## Exercise: choosing among crystals that contain oxygen by maximum zone-centre phonon frequency without LO shift

Exercise: which of 15 crystals that contain oxygen has a maximum zone-centre phonon frequency without LO shift of 600.80 cm⁻¹, within 10.00 cm⁻¹? The maximum zone-centre phonon frequency without LO shift is calculated with PBEsol in the unnamed code, one candidate at a time.

Below, mean nearest-neighbour distance for each candidate, taken from earlier calculations.

```
candidate         structure  mean nearest-neighbour distance (Å)
Hf2SiSnO8             I-4m2                               1.8391
ZrSO                 P4/nmm                               2.3562
Lu2Pb2O7               C2/m                               2.0816
AlGa2InO6                R3                               1.9362
Al2GaInO6             P-6m2                               1.9739
AlInCO                 P3m1                               1.9991
AsO2                   C2/c                               1.8481
Ti3N2O3                Cmcm                               1.9508
CaZrO3     cubic perovskite                               2.2187
LiScO2             P6_3/mmc                               1.8512
ZnCdO2               P4/mmm                               2.2529
BaCaSO                 Cmcm                               2.4924
TiNbCr2O8              Cmmm                               1.9339
Na2TaNbO6            P4/mmm                               2.1331
K3NbO8                I-42m                               1.8254
```

For crystals that contain oxygen, earlier results show that those with a larger mean nearest-neighbour distance mostly have a lower maximum zone-centre phonon frequency without LO shift, so the choice follows mean nearest-neighbour distance.

First, AsO2. Its maximum zone-centre phonon frequency without LO shift comes out as 777.54 cm⁻¹. To bring the value down, we choose a larger mean nearest-neighbour distance. Lu2Pb2O7 has 2.0816 Å and gives 778.70 cm⁻¹. With Lu2Pb2O7, the result departs from the target despite the rule of thumb. Mean nearest-neighbour distance is therefore not everything, and we proceed. Since the value is too high, ZrSO follows, its mean nearest-neighbour distance being larger at 2.3562 Å. It yields 567.02 cm⁻¹. By a straight line through the last two points, the target needs a mean nearest-neighbour distance near 2.3124 Å. ZnCdO2, with 2.2529 Å, is closest among the rest and yields 472.24 cm⁻¹. ZnCdO2 goes the wrong way, contrary to the rule of thumb. So mean nearest-neighbour distance is not the whole story. We go on. Since the value is too low, Na2TaNbO6 follows, its mean nearest-neighbour distance being smaller at 2.1331 Å. It yields 880.03 cm⁻¹. Linear estimate from the last two results: a mean nearest-neighbour distance of about 2.2151 Å. The closest remaining candidate is CaZrO3, at 2.2187 Å. It gives 607.04 cm⁻¹. This is the crystal sought, found after six runs.